### Adjustment of pressure to reach a target elastic constant C13 in TlBiS2 (R-3m)

The search concerns TlBiS2 (R-3m) and asks which pressure brings its elastic constant C13 to 57 GPa, within 2 GPa. The answer is obtained from PBEsol calculations in VASP. Calculations are available only at 0, 2, 4 and 6 GPa.

A first calculation at 6 GPa yields 62 GPa. A value that is too high at the very edge of the range leaves only one direction open. Accordingly, 2 GPa is tried next, with a result of 45 GPa. On a linear estimate from the last two points, the target would be met at about 4.8 GPa. A run at 4 GPa, the nearest setting available, gives 54 GPa. Although 57 GPa lies between the results for 4 GPa and 6 GPa, which are adjacent among the available settings, both results lie outside the tolerance. The best available setting is therefore 4 GPa, with 54 GPa. Linear interpolation between the two gives approximately 4.8 GPa as the point where the target would be met.